Target for this search: a band gap of 2.23 eV, within 0.10 eV, among 10 crystals that contain tin. The candidates are calculated one by one with r2SCAN in VASP 6.6.1. The geometries were not relaxed in these calculations but taken from an earlier relaxation with PBEsol.

The following table gives the known mean atomic mass of each candidate.

| candidate | structure | mean atomic mass (u) |
|---|---|---|
| Pd2PtSn4 | R-3m | 126.1 |
| Zr3GaMo3Sn | R3 | 93.7 |
| HfSn3O8 | Cm | 55.2 |
| CdSnH2O4 | Pm | 37.1 |
| Na4SnS4 | P-42_1c | 37.7 |
| FeCo2Sn3 | Cmmm | 88.3 |
| CsKSn2Cl6 | P4/mmm | 62.2 |
| HfSn3O8 | P-4m2 | 55.2 |
| HfSnS4 | Cmmm | 70.9 |
| ZrHfSiSnO8 | Pmmm | 45.4 |

Earlier results for crystals that contain tin show that those with a higher mean atomic mass mostly have a smaller band gap. This trend guides the choice of candidates here.

1. The search began with HfSn3O8 (P-4m2). Its band gap came out as 1.91 eV.
2. The result falls short of the target. The next candidate is therefore Na4SnS4, whose mean atomic mass is lower at 37.7 u. Its result was 2.67 eV.
3. The straight line through the two latest results met the target at a mean atomic mass of about 47.8 u, and ZrHfSiSnO8, at 45.4 u, was the nearest candidate left. It gave 2.26 eV.

The result matches the target of 2.23 eV, so this is the crystal that was looked for. The search took three runs.